# Picking a crystal with a set elastic constant C13 from crystals that contain cadmium

Which of these 11 crystals that contain cadmium has an elastic constant C13 of 60 GPa, give or take 2 GPa? One candidate at a time, PBE calculations in Quantum ESPRESSO answer that. Here is the mean nearest-neighbour distance for each candidate, taken from earlier calculations:

| candidate | structure | mean nearest-neighbour distance (Å) |
|---|---|---|
| Cd2TeSe | P-4m2 | 2.75 |
| Cd3HgSeS3 | P3m1 | 2.59 |
| Cd6Te5Se | P31m | 2.80 |
| CdTe | wurtzite | 2.87 |
| ZnBeCdS3 | P3m1 | 2.26 |
| BeCdSeS | P3m1 | 2.31 |
| GaInCdSe4 | I-4 | 2.52 |
| RbScCdN2 | P-4m2 | 2.41 |
| Zn2CdHgS4 | P3m1 | 2.43 |
| ZrCdO3 | R32 | 2.14 |
| Mg3Zn2CdSe6 | P3m1 | 2.55 |

The choice is guided by a trend seen in earlier results for crystals that contain cadmium: a larger mean nearest-neighbour distance mostly goes with a lower elastic constant C13.

A first run on BeCdSeS yields 37 GPa. To bring the value up, ZrCdO3 is next, as its mean nearest-neighbour distance is smaller (2.14 Å). The result is 87 GPa. Drawing a straight line through the last two points, the target sits near a mean nearest-neighbour distance of 2.23 Å. The closest remaining candidate is ZnBeCdS3 at 2.26 Å, which gives 42 GPa. After three runs, I have to report no hit. The guiding rule, together with what the runs gave, puts the mean nearest-neighbour distance of the wanted crystal between 2.14 Å and 2.26 Å, with 60 GPa as the aim. No candidate left untried falls there. Nearest was ZnBeCdS3, with 42 GPa.